Matching a set density: survey of crystals of space group P4mm

The task is to find which of 10 crystals of space group P4mm has a density of 5.7 g/cm³, to within 0.2 g/cm³. The density is calculated for one candidate at a time with PBE in the unnamed plane-wave code. Known values of mean atomic mass for the candidates are as follows.

```
candidate	mean atomic mass (u)
B3I2	57
IrSnS3	81
ZrHf2Ge3	111
Y3Si2F	57
In3Se	106
Ga3InSe2	80
Ba5HfO2	112
KNaBe3	18
BeCd3S4	59
FePt	125
```

For crystals of space group P4mm, previous results indicate that the density is mostly higher where the mean atomic mass is higher. The choice of the next candidate follows this trend.

We began with Y3Si2F, which gives 4.2 g/cm³.

This is below the target, so a crystal with a higher mean atomic mass was chosen next: Ga3InSe2, whose mean atomic mass is 80 u. It gives 4.5 g/cm³.

The value falls short of the target. We therefore moved to IrSnS3, whose mean atomic mass is higher at 81 u, and obtained 6.0 g/cm³.

Outcome: no match found. The guiding rule, taken together with the results so far, places the mean atomic mass of the required crystal between 80 u and 81 u. No untried candidate lies in that interval. Closest result recorded: IrSnS3, with 6.0 g/cm³.